**The pressure at which Ti2TaVSi4 (Pmm2) reaches the wanted lattice parameter b**

The aim was a lattice parameter b of 7.520 Å for Ti2TaVSi4 (Pmm2), within 0.005 Å, by adjusting the pressure. All runs were PBEsol calculations in GPAW. We can run at 0, 4, 8, 12 and 16 GPa, but not at anything in between or beyond those.

At 4 GPa, the starting point, the result was 7.487 Å.

So far the value had come out too low. As pressure usually shortens the lattice parameters, the sensible next step was 0 GPa, and that run gave 7.522 Å.

That falls within the tolerance, so no further runs were needed.

Exactly 7.520 Å would, by interpolation between the runs, correspond to about 0.23 GPa.